**Reaching a target elastic constant C33 in ScAlN2 (P-4m2) by varying the biaxial strain in the (001) plane**

We want the biaxial strain in the (001) plane at which ScAlN2 (P-4m2) has an elastic constant C33 of 205.17 GPa. A deviation of up to 3.00 GPa is acceptable. The calculations use PBEsol in Quantum ESPRESSO 7.5. Only the settings -1, 0, +1 and +2 % are open to us.

The starting point is -1 %. There the value is 248.66 GPa. The first run used an extreme setting. Its value is too high. Only settings on one side remain. The next run uses +1 %. It gives 205.71 GPa. This meets the target within the tolerance. The search took two runs.